The question for Ge4TeSe2S (Pm) is at which biaxial strain in the (001) plane its effective hole mass reaches 0.794 mₑ, within 0.090 mₑ. We answer it with LDA calculations in PySCF. The crystal structures used here had been relaxed beforehand with rev-vdW-DF2. The calculations can only be run at the following settings: -1, 0, +1 and +2 %.

A first calculation at -1 % yields 0.458 mₑ. Since the first run, made at the end of the range, gave a value that was too low, every setting that could raise it lies on the same side. We take 0 % next and find 0.492 mₑ. The direction is right, but the target has not been reached. The next run, at +2 %, yields 1.061 mₑ. The linear estimate from the last two runs is about +1.1 %. The nearest available setting is +1 %, and there the value is 0.603 mₑ. No setting meets the tolerance. The target of 0.794 mₑ falls between the results for the neighbouring settings +1 % and +2 %, and there is no setting between these two to try. Of the two, +1 % comes closer, giving 0.603 mₑ. Interpolating linearly, we would expect the target near +1.4 %.